Identifying a crystal with a given formation energy among crystals that contain zirconium

We search 15 crystals that contain zirconium for one with a formation energy of -1.7255 eV/atom within 0.1000 eV/atom, calculating formation energy with PBEsol in Quantum ESPRESSO for one candidate at a time.

Earlier calculations give the volume per atom of each candidate:

```
candidate           volume per atom (Å³)
Zr5HfC3N3 (Cm)                      12.2
ZrTaVSi6 (P2)                       14.3
ZrTi2PbO6 (P4/mmm)                  11.5
LiZr2BiSe6 (Pmm2)                   28.3
ZrHfSO (P3m1)                       14.3
Zr2P2S (P6_3/mmc)                   20.3
Sr2ZrTiO6 (P4mm)                    13.1
ZrHfCN (P3m1)                       12.1
ZrTi3O8 (P-42m)                     10.0
ZrHfS4 (I4_1/a)                     20.0
K2ZrWS6 (P4/mmm)                    22.8
Zr2GaRh (Pmmm)                      17.5
ZrCdSeO2 (P4/mmm)                   18.1
Li2ZrTeO6 (R3)                      10.8
ZrHfSi2O8 (I-4m2)                   10.8
```

Previous results for crystals that contain zirconium establish a tendency for the formation energy to be higher where the volume per atom is larger. The search makes use of this. For LiZr2BiSe6, the first candidate, the calculated formation energy is -0.8336 eV/atom. This is above the target, so the next candidate has a smaller volume per atom: K2ZrWS6, with a volume per atom of 22.8 Å³. It gives -0.9436 eV/atom. The next candidate, ZrCdSeO2, has a smaller volume per atom of 18.1 Å³, chosen because the last result was too high. Its result is -1.7916 eV/atom. This is the crystal that was sought, and the search ends.